We seek the biaxial strain in the (001) plane at which In2AsP (P-4m2) has a density of 5.007 g/cm³, within 0.010 g/cm³. The answer comes from PBE calculations in GPAW. The available settings are -3, -1.5, 0, +1.5 and +3 %. No others can be used.

We start at −3 %. The result is 5.162 g/cm³. The value so far is too high. It is known that stretching a crystal usually lowers its density. The next run therefore used 0 % and gave 5.007 g/cm³. This is close enough to the target of 5.007 g/cm³. The search stops here.